The task is to find the biaxial strain in the (001) plane at which the volume per atom of BaZrO3 (cubic perovskite) reaches 15.52 Å³, within 0.05 Å³. Rigid-ion Morse calculations in LAMMPS provide the answer. The setup permits calculations at 0, +1.5, +3 and +4.5 % and at no other settings.

Starting at 0 %, the result is 14.78 Å³. The current result is too low, and stretching a crystal usually gives it more volume. The search therefore tries +1.5 % next and obtains 15.13 Å³. A straight line through the last two runs reaches the target at about +3.2 %. The nearest available setting is +3 %, which gives 15.49 Å³. That result meets the tolerance, and the search ends after three runs.